Which of 10 crystals that contain hafnium has an effective hole mass of 0.98 mₑ, within 0.02 mₑ? To find out, I calculated the effective hole mass of the candidates one at a time with optB88-vdW in CP2K 2026.2. The crystal structures had been relaxed beforehand with PBE+D3(BJ).

As a starting point, here are the band gaps of the candidates from earlier calculations.

```
candidate,structure,band gap (eV)
Hf3SeS5,Cm,0.84
Hf3TeSe2S3,P31m,0.40
Hf2TiS6,P-3m1,0.31
Hf2Se3S,C2/m,0.51
ZrHf2S6,C2/m,0.80
Hf3SeS5,P3m1,0.52
Hf3Se2S4,P-3m1,0.63
ZrHf3N4Cl4,Cm,2.07
Hf2Se3S,P3m1,0.39
HfPtS4,P2/m,0.70
```

Among crystals that contain hafnium, a larger band gap has mostly gone together with a larger effective hole mass in earlier results, and this guided the search.

For ZrHf2S6, the first candidate, the result was 0.66 mₑ. This value is too low. A larger band gap was called for, so I chose ZrHf3N4Cl4, at 2.07 eV, which gave 0.98 mₑ. This result, 0.98 mₑ for ZrHf3N4Cl4, is within the tolerance, so the search ended after two runs.